# Tuning the Poisson's ratio of CsAu (CsCl type) by pressure

For CsAu (CsCl type), the pressure is varied until the Poisson's ratio is 0.3464 within 0.0050. All runs use PBEsol in Quantum ESPRESSO. The settings open to calculation are 0, 1.5, 3 and 4.5 GPa, and no others.

First run at 4.5 GPa: 0.3619.

Run one, at the limit of the range, gave too high a value, which leaves the settings on one side. Of these, 3 GPa is next and yields 0.3430. This meets the target within the tolerance. The search ends after two runs.